Adjusting share of Ga replaced by Al to reach a chosen lattice parameter b in Ga2O3 (C2/m)

Aim of this series: the share of Ga replaced by Al giving Ga2O3 (C2/m) a lattice parameter b of 3.0243 Å within 0.0050 Å, found from runs with PBE in VASP. Settings available for the runs: 0, 25, 50, 75 and 100 %. Nothing in between could be run.

The first run, at 100 %, gave 2.9412 Å.

The first run had used a setting at one end of the range, and its result was too low. Only settings on one side were left, so 50 % came next. It gave 3.0263 Å.

The result lay within the tolerance, so the search stopped there.

By interpolation between the runs, the setting for exactly 3.0243 Å was about 51.2 %.